### Finding the right pressure for a chosen lattice parameter c in CsReO4 (I4_1/amd)

The goal is a lattice parameter c of 14.4421 Å for CsReO4 (I4_1/amd), give or take 0.0300 Å. The question is what pressure gets there. We use PBEsol calculations in VASP to find out. Runs were possible at a fixed set of settings only. These were 0, 2, 4, 6 and 8 GPa.

A first calculation at 0 GPa gives 14.6568 Å. The current value is too high. Here the physics helps, since pressure usually shortens the lattice parameters. The next setting is therefore 2 GPa. It gives 14.4312 Å. That meets the target of 14.4421 Å, so the search is over. To hit 14.4421 Å exactly, the setting would be roughly 1.90 GPa, judging by interpolation between the runs.